### Ni2Pt2Si3Ge (Pm): locating the biaxial strain in the (001) plane that yields a chosen density

The aim is to find the biaxial strain in the (001) plane that brings the density of Ni2Pt2Si3Ge (Pm) to 9.709 g/cm³, within a tolerance of 0.010 g/cm³. The calculations are carried out with PET-OMat-S in UPET. No settings other than -1.6, -0.8, 0, +0.8 and +1.6 % could be computed in this series.

At 0 %, the result was 9.772 g/cm³. Given that stretching a crystal usually lowers its density, a value that is too high indicates on which side the next setting should lie. Accordingly, +0.8 % was chosen and gave 9.703 g/cm³. The target is thus met within the tolerance, and the search concludes. For a result of exactly 9.709 g/cm³, interpolation between the runs indicates about +0.730 %.